The search concerned 11 lead-doped crystals. A change in volume per atom of 1.19 %, with a tolerance of 0.20 %, was to be found, and the candidates were calculated one at a time at the r2SCAN level with the unnamed plane-wave code.

The candidates are listed below together with their distance to the site's neighbours, taken from earlier calculations.

| candidate | crystal structure | defect | mean distance to neighbours (Å) |
|---|---|---|---|
| AlIn5As2P4 | Cm | Pb-doped, cell of 36 atoms | 2.734 |
| AlAgO2 | R-3m | Pb-doped, cell of 28 atoms | 2.205 |
| CuInS2 | P-4m2 | Pb-doped, cell of 32 atoms | 2.717 |
| AlGaB4N6 | Cm | Pb-doped, cell of 72 atoms | 2.095 |
| ZrHfN2 | P-1 | Pb-doped, cell of 32 atoms | 2.486 |
| AlIn | P4/mmm | Pb-doped, cell of 32 atoms | 3.204 |
| Ga2InAs2P | P3m1 | Pb-doped, cell of 24 atoms | 2.692 |
| InPd3 | I4/mmm | Pb-doped, cell of 32 atoms | 2.863 |
| Ag2SiTe3 | Cmc2_1 | Pb-doped, cell of 36 atoms | 3.160 |
| GaCuTe2 | R3m | Pb-doped, cell of 28 atoms | 3.058 |
| Ga4InCu3O8 | Pmm2 | Pb-doped, cell of 32 atoms | 2.204 |

The selection is guided by earlier results for lead-doped crystals, in which a larger distance to the site's neighbours mostly went with a smaller change in volume per atom. The first candidate was Pb-doped Ag2SiTe3, for which a change in volume per atom of 1.54 % was obtained. Since the last result was too high, a candidate with a larger distance to the site's neighbours was taken. For Pb-doped AlIn (3.204 Å), 1.31 % was obtained. This crystal is therefore the one that was sought, and the search is ended.